# Zr3Se2S4 (P-1): adjusting biaxial strain in the (001) plane to reach a chosen band gap

At which biaxial strain in the (001) plane does the band gap of Zr3Se2S4 (P-1) come to 0.42 eV, within 0.01 eV? We answer this with PBE+D3(BJ) runs in GPAW 26.7.0. The only settings we can calculate are -0.5, 0, +0.5 and +1 %.

We start at 0 % and get 0.39 eV.

Below target, direction unknown. Second run at +0.5 %: 0.42 eV. The run at +0.5 % gives 0.42 eV, which meets the target of 0.42 eV. The search takes two runs.